## How to pick, from crystals of space group P-3m1, a crystal with a given density

The task is to pick out, from 13 crystals of space group P-3m1, one that has a density of 5.6 g/cm³ within 0.2 g/cm³. We calculate the density for a single candidate at a time with WC, run in GPAW. The table below gives the mean atomic mass of each candidate, a value we already know before the search begins.

<table>
<tr><th>candidate</th><th>mean atomic mass (u)</th></tr>
<tr><td>Nb2VC3</td><td>45.5</td></tr>
<tr><td>ZrTi2C3</td><td>37.2</td></tr>
<tr><td>Hg2SnS3</td><td>102.7</td></tr>
<tr><td>Mg3As2</td><td>44.6</td></tr>
<tr><td>Mg3Sb2</td><td>63.3</td></tr>
<tr><td>Si5Ge</td><td>35.5</td></tr>
<tr><td>BaMg2P2</td><td>49.6</td></tr>
<tr><td>YAl2N3</td><td>30.8</td></tr>
<tr><td>Mg3Bi2</td><td>98.2</td></tr>
<tr><td>Ta4W5</td><td>182.6</td></tr>
<tr><td>SrZn2As2</td><td>73.6</td></tr>
<tr><td>Sc3C2F</td><td>29.6</td></tr>
<tr><td>Ti2NbC3</td><td>37.4</td></tr>
</table>

For crystals of space group P-3m1, earlier results suggest that a higher mean atomic mass usually goes together with a higher density. This gives us a useful hint about which candidate to try next.

1. To get started, we calculate Ta4W5 and obtain 18.4 g/cm³.
2. The result is too high. Following our rule, we turn to Nb2VC3, which has a lower mean atomic mass of 45.5 u, and obtain 7.3 g/cm³.
3. This is too high, so we next try a crystal with a lower mean atomic mass: Sc3C2F, whose mean atomic mass is 29.6 u. It gives 3.8 g/cm³.
4. A linear estimate from the last two results gives a mean atomic mass of about 37.8 u. The closest remaining candidate is Ti2NbC3, at 37.4 u. The result is 6.0 g/cm³.
5. Since the result is too high, the next candidate should have a lower mean atomic mass. YAl2N3, at 30.8 u, gives 5.0 g/cm³.
6. Since the result is too low, the next candidate should have a higher mean atomic mass. ZrTi2C3, at 37.2 u, gives 5.7 g/cm³.

With this result we have found the crystal we were after, and no further calculations are needed. In total, the search for 5.6 g/cm³ took six runs.